Here the search runs over 9 crystals of two elements: the aim is an effective electron mass of 0.16 mₑ, within 0.01 mₑ, and each candidate is calculated on its own with PBEsol+D3(BJ) in PySCF. The structures used here come from an earlier relaxation with PBEsol, a different method from the one used for the values.

The table that follows sets out the minimum direct gap for each candidate, taken from earlier calculations.

```
candidate,minimum direct gap (eV)
GaN (zinc blende),1.6
AlN (wurtzite),4.2
GaAs (zinc blende),0.3
ZnSe (zinc blende),1.1
ZnO (zinc blende),0.5
GaP (zinc blende),1.7
KH (rock salt),3.1
SiC (zinc blende),4.5
ZnS (zinc blende),2.0
```

Among crystals of two elements, a larger minimum direct gap has usually gone hand in hand with a larger effective electron mass. That pattern steers the search. The first candidate is GaP, with an effective electron mass of 0.29 mₑ. To bring the value down, the next choice has a smaller minimum direct gap: ZnO, at 0.5 eV, giving 0.10 mₑ. Joining the last two results with a straight line gives a minimum direct gap of about 0.9 eV for the target, and among the remaining crystals ZnSe (1.1 eV) lies nearest. Its result is 0.08 mₑ. The result for ZnSe is further from the target than before, against the rule of thumb, which means the minimum direct gap does not tell the whole story. The search goes on regardless. To bring the value up, the next choice has a larger minimum direct gap: GaN, at 1.6 eV, giving 0.15 mₑ. This is the crystal being sought, so the search ends here.